Here's the question. At what biaxial strain in the (001) plane does the mean nearest-neighbour distance of Ta3VWC5 (Imm2) reach 2.1666 Å, within 0.0010 Å? We answer it with PBEsol calculations in VASP 6.6.1. The choices are -1, 0, +1 and +2 %. Those are the only settings we can run.

First run: -1 %. Result: 2.1545 Å.

Right now we are too low. Here is the physics: stretching a crystal usually moves its atoms apart. That points to 0 %. The result is 2.1671 Å.

That is inside the tolerance. We end the search after two runs.

Between the runs, an interpolation puts exactly 2.1666 Å near -0.04 %.